Which of 11 crystals of space group Cm has a formation energy of -2.356 eV/atom, within 0.090 eV/atom? Candidates are calculated one at a time with LDA in VASP. Earlier calculations provide the mean nearest-neighbour distance for every candidate. The following table collects these values.

| candidate | mean nearest-neighbour distance (Å) |
|---|---|
| GaAlAs2 | 2.4327 |
| Hg6Te3SeS2 | 2.6163 |
| Ge2Sb2Se5 | 2.6661 |
| Al2Ga3P5 | 2.3414 |
| AlGa6InAs6P2 | 2.4016 |
| Fe2Co2NiPd | 2.4300 |
| MgZnO2 | 1.9479 |
| MgVPO6 | 1.6463 |
| Cd6Te3SeS2 | 2.5941 |
| Be2TeSe | 2.2584 |
| Zn6Te3SeS2 | 2.4007 |

Earlier results for crystals of space group Cm show that those with a larger mean nearest-neighbour distance mostly have a higher formation energy. This guides the choice among the candidates.

The search starts with Zn6Te3SeS2, which gives -0.559 eV/atom. The value lies above the target. The next choice is MgZnO2, with a smaller mean nearest-neighbour distance of 1.9479 Å. It gives -2.362 eV/atom. This crystal meets the target within the tolerance. The search is complete.